We want to find the share of In replaced by Ga at which InSb (zinc blende) has a volume per atom of 32.12 Å³, to within 0.30 Å³, using PET-MAD-S 1.6 calculations in UPET. Calculations are available only at the following settings: 0, 25, 50, 75 and 100 %.

The first run, at 100 %, gives 28.92 Å³.

The opening run was placed at the edge of the range of settings. Its result fell short of the target, which leaves only the settings on one side to explore. Moving to 50 % gives 31.92 Å³.

The result at 50 %, 31.92 Å³, is close enough to 32.12 Å³, so we stop here after two runs.